Calculations with PBE in FLEUR are used to find a strain along [001] under uniaxial stress for NaLi2F3 (I4/mmm). At that setting, the band gap should equal 7.359 eV within 0.004 eV. Runs are possible at -2, -1, 0, +1 and +2 %, and at no other setting.

At 0 %, the starting point, the value is 7.320 eV. The value is below the target. The direction to move is not yet known, so we try -2 %. The result is 7.370 eV.

The target lies between the results at -2 % and 0 %. The next run is therefore at -1 %, between the two. It gives 7.349 eV. The target of 7.359 eV falls between the results of -2 % and -1 %, which are adjacent settings. Both miss the tolerance. We therefore report -1 % as the closest, with 7.349 eV. A linear estimate gives about -1.5 % for the target.

All runs are collected in the following table. They appear in the order of calculation.

```
strain (%)  band gap (eV)
0                   7.320
-2                  7.370
-1                  7.349
```